**Search for a target band gap among crystals that contain zinc**

Which of 11 crystals that contain zinc has a band gap of 0.39 eV, within 0.08 eV? Candidates are calculated one at a time with WC in SIESTA.

From earlier calculations, the formation energy of each candidate is known. The values are given in the following table.

| candidate | formation energy (eV/atom) |
|---|---|
| Zn3MoN4 (Pmc2_1) | -0.31 |
| SrZnO2 (Cmcm) | -2.29 |
| Zn3Te2S (P-3m1) | -0.25 |
| CaZn3O4 (Amm2) | -1.93 |
| ZnCdSiO4 (Imma) | -1.79 |
| K4ZnAs2 (C222_1) | -0.47 |
| K2ZnCdBi2 (P-6m2) | -0.23 |
| Mg2Zn3Se2S3 (R3m) | -0.94 |
| CaZnSO (Pmm2) | -1.62 |
| MgZn2Se3 (I-4m2) | -0.82 |
| KMgZn3AsO3 (Amm2) | -1.16 |

The choice was guided by earlier results for crystals that contain zinc, in which a higher formation energy mostly comes with a smaller band gap.

1. The first candidate is SrZnO2, with a band gap of 2.16 eV.
2. The value is above the target, and K4ZnAs2, with a higher formation energy of -0.47 eV/atom, is tried next. It gives 0.88 eV.
3. Since the value is too high, the next candidate should have a higher formation energy. K2ZnCdBi2 (-0.23 eV/atom) is chosen and gives 0.00 eV.
4. From the last two results, a linear estimate gives roughly -0.34 eV/atom for the formation energy. The candidate left that comes nearest is Zn3MoN4 (-0.31 eV/atom). It gives 0.38 eV.

Since the result agrees with 0.39 eV, this crystal is the one that was looked for.